This section finds the share of Se replaced by Te at which the mean nearest-neighbour distance of MoSe2 (single layer) comes to 2.6657 Å, within 0.0100 Å, using calculations with r2SCAN in the unnamed code. Calculations are available only at 0, 12.5, 62.5, 87.5 and 100 %.

The search begins at 62.5 %, which gives 2.6124 Å.

The result lies below the target. Since one run cannot show the direction, a second one is made at 12.5 %. It yields 2.5467 Å.

The last step led away from the target, so 87.5 %, on the opposite side, comes next. It gives 2.6606 Å.

Since the value is now within the tolerance, no further runs are needed. The search took three runs in all.

Each of the runs described so far appears in the table below, in the order in which it was carried out.

```
share replaced (%)  mean nearest-neighbour distance (Å)
62.5                                             2.6124
12.5                                             2.5467
87.5                                             2.6606
```